This search covers 14 crystals that contain copper, and the aim is an electron mean free path at 300 K of 8.0 nm within 0.6 nm. Candidates are calculated one by one with r2SCAN in the unnamed code. Listed below is the Fermi velocity of every candidate, as obtained in earlier calculations.

```
candidate   structure  mean Fermi velocity (×10⁵ m/s)
InNi2Cu        P4/mmm                             4.4
AlCuWMo         F-43m                             5.6
Cu3Si          I4/mmm                             9.5
TiAl2Cu         P-6m2                             4.2
Al2CuRu        P4/mmm                             7.0
SrCuO2         P4/mmm                             6.9
CuPt2          I4/mmm                             3.7
Cu3Pd          I4/mmm                             8.3
TaAlNiCu         P4mm                             4.7
AlCu3          P4/mmm                            10.4
Cu2Rh       CdI2 type                             3.8
TiAlCuIr        F-43m                             3.0
CuW3       Cu3Au type                             6.7
CuAu3            Pmm2                            11.5
```

Guiding the choice is a trend seen in earlier results for crystals that contain copper, where a higher Fermi velocity mostly goes with a longer electron mean free path at 300 K. Starting with TaAlNiCu, the calculation gives 5.6 nm. With the result too low, CuW3 is chosen for its higher Fermi velocity of 6.7 ×10⁵ m/s. It yields 7.7 nm. That value lies close enough to 8.0 nm, and this crystal ends the search after two runs.